### Matching a required volume per atom within crystals that contain copper

We calculate the volume per atom of 9 crystals that contain copper one by one with PBE+U in VASP until one lands within 0.10 Å³ of 12.53 Å³. Below, the table shows the mean atomic mass already available for all candidates.

```json
[
  {"candidate": "Mn9Zn2CuO16", "structure": "C2", "mean atomic mass (u)": 34},
  {"candidate": "V2CuAs2O10", "structure": "P2_1/c", "mean atomic mass (u)": 32},
  {"candidate": "CoNiCu2F6", "structure": "R-3", "mean atomic mass (u)": 36},
  {"candidate": "Rb4MnCu3F12", "structure": "Amm2", "mean atomic mass (u)": 41},
  {"candidate": "V4Cu2O11", "structure": "C2/m", "mean atomic mass (u)": 30},
  {"candidate": "La4FeCuO8", "structure": "Cmmm", "mean atomic mass (u)": 57},
  {"candidate": "GdCr4Cu3O12", "structure": "Immm", "mean atomic mass (u)": 37},
  {"candidate": "CrCuSbO4", "structure": "Imma", "mean atomic mass (u)": 43},
  {"candidate": "MnCuPO4", "structure": "Cmcm", "mean atomic mass (u)": 30}
]
```

For crystals that contain copper, earlier results link a higher mean atomic mass to a larger volume per atom in most cases, and the search follows this trend.

Starting with La4FeCuO8, we obtain 14.03 Å³. Above target. Next comes CrCuSbO4, with a lower mean atomic mass (43 u), and the result is 12.53 Å³. This crystal meets the target of 12.53 Å³, so the search ends after two runs.